The aim is to find, among 12 crystals that contain phosphorus, a crystal whose minimum optical phonon frequency is 217.1 cm⁻¹ within 7.0 cm⁻¹. We use r2SCAN in VASP 6.6.1 and calculate one candidate at a time. The mean nearest-neighbour distance of each candidate is known from previous calculations and is given in the table.

| candidate | mean nearest-neighbour distance (Å) |
|---|---|
| MoP2 (Cmc2_1) | 2.263 |
| Al4SbAs2P (P-42m) | 2.454 |
| RbMg4As2P (P4/mmm) | 2.764 |
| Al3AsP2 (P3m1) | 2.382 |
| AlGa3P4 (P3m1) | 2.360 |
| Al2InSbP2 (Cm) | 2.445 |
| In3AgP2Te2 (P-4m2) | 2.653 |
| B4PN3 (Amm2) | 1.634 |
| Al5GaP6 (P-4m2) | 2.368 |
| Ca3Ag3SbP2 (P-6) | 2.813 |
| FeP2 (Pnnm) | 2.236 |
| BaPb2P2 (P-3m1) | 2.890 |

For crystals that contain phosphorus, earlier results suggest that as the mean nearest-neighbour distance rises, the minimum optical phonon frequency tends to fall. That helps in choosing which candidate to try.

We start with AlGa3P4, which gives 73.7 cm⁻¹. The result is below the target. Next is B4PN3, with a smaller mean nearest-neighbour distance of 1.634 Å, which gives 301.5 cm⁻¹. We need a lower value, so we choose FeP2 with its larger mean nearest-neighbour distance of 2.236 Å. It gives 222.4 cm⁻¹. The search ends here, since this crystal is the one sought.